An ionisation energy to order: picking from films with (10-10) faces

Which of 13 films with (10-10) faces has an ionisation energy of 5.530 eV, within 0.100 eV? To find out, the ionisation energy is calculated with SCAN in VASP 6.6.1, one candidate at a time. These calculations start from structures that had already been relaxed with PBEsol.

The table shows the band gap for every candidate, taken from earlier calculations.

```
candidate           crystal structure                     film  band gap (eV)
Al5InSeC3S2(10-10)                  –  10 Å, In at the surface           1.14
BP(10-10)                    wurtzite                   11.0 Å           0.76
SiGe(10-10)                  wurtzite         10.2 Å, H-capped           1.05
Ge(10-10)                    P6_3/mmc         13.9 Å, H-capped           0.62
LiIO3(10-10)                     P6_3                    4.7 Å           4.80
Al5GaSeC3S2(10-10)                  –  10 Å, Ga at the surface           1.71
BN(10-10)                           –    9 Å, B at the surface           4.23
HgS(10-10)                     P3_221                   11.9 Å           1.80
Al6SbAs5(10-10)                  P31m                    6.1 Å           0.95
ScAl5SeC3S2(10-10)                  –  10 Å, Sc at the surface           1.81
Mg2ZnO3(10-10)                  P-3m1                   10.4 Å           0.32
KTlCl2(10-10)                   P-3m1                   15.0 Å           4.13
AlAs(10-10)                  wurtzite                   13.9 Å           1.76
```

A pattern from earlier results for films with (10-10) faces helps here: those whose band gap is larger mostly have an ionisation energy that is higher.

The search starts with BN(10-10), whose ionisation energy turns out to be 6.597 eV. Since the result is too high, the search turns to HgS(10-10), whose band gap is smaller at 1.80 eV. Its result is 6.175 eV. The result is too high. Aiming lower, we pick a candidate with a smaller band gap, namely BP(10-10) with 0.76 eV, and obtain 5.235 eV. A straight-line estimate from the last two runs calls for a band gap of around 1.09 eV. Next comes SiGe(10-10), the nearest remaining candidate at 1.05 eV, which gives 4.608 eV. The value for SiGe(10-10) moves the wrong way, showing that more than band gap matters. The search carries on. Since the result is too low, the search turns to AlAs(10-10), whose band gap is larger at 1.76 eV. Its result is 5.588 eV. That is close enough to the target to end the search, after five runs, with this crystal.